**Hunting for a particular estimated Vickers hardness among crystals of two elements**

The task is to find, among 10 crystals of two elements, one with an estimated Vickers hardness of 9.0 GPa, give or take 0.3 GPa. Candidates are calculated one by one with PBEsol in VASP 6.6.1.

Earlier calculations already give the bulk modulus of each candidate, as the table below shows.

| candidate | bulk modulus (GPa) |
|---|---|
| InP (P4_2/mnm) | 61 |
| Si5C3 (P-43m) | 165 |
| Si3Ge (R3m) | 88 |
| GaP (Pa-3) | 81 |
| Si7Sn (I-42m) | 85 |
| BSb (zinc blende) | 106 |
| AlP (wurtzite) | 87 |
| Sn3N4 (I-43d) | 76 |
| InP (wurtzite) | 67 |
| Si7Sn (Pmm2) | 84 |

For crystals of two elements, past results indicate that the bulk modulus and the estimated Vickers hardness tend to rise together. A higher bulk modulus therefore points to a higher estimated Vickers hardness, which informs the next choice.

Beginning with InP (P4_2/mnm), we obtain an estimated Vickers hardness of 3.2 GPa. The last result is too low. Going to a higher bulk modulus means BSb, with 106 GPa, and its result is 13.0 GPa. A straight line through the last two points suggests a bulk modulus near 88 GPa. Of those left, Si3Ge (88 GPa) comes closest, and yields 9.0 GPa. This is the crystal being sought, so the search ends here.